The question here is at which share of Te replaced by S the volume per atom of Bi2Te2Se (P2/m) reaches 30.0 Å³, within 0.3 Å³. Calculations with optB88-vdW in SIESTA are used to answer it. Within this work, runs are possible at 0, 25, 50, 75 and 100 % and at no other settings.

First, 25 % is tried, giving 32.0 Å³. The value is too high. Which way to move is not yet known from one run, so 75 % is tried next and gives 29.1 Å³.

Linear estimation from the last two runs gives about 59 %. Of the available settings, 50 % lies nearest, and it yields 30.5 Å³. Between the neighbouring settings 50 % and 75 %, the results bracket the target of 30.0 Å³ without either falling inside the tolerance. The search therefore finds no suitable setting. Closest is 50 %, which gives 30.5 Å³, and a straight line between the two results meets the target at about 59 %.

In the table below, the runs described above appear in the order in which they were carried out.

```
share replaced (%)  volume per atom (Å³)
25                                  32.0
75                                  29.1
50                                  30.5
```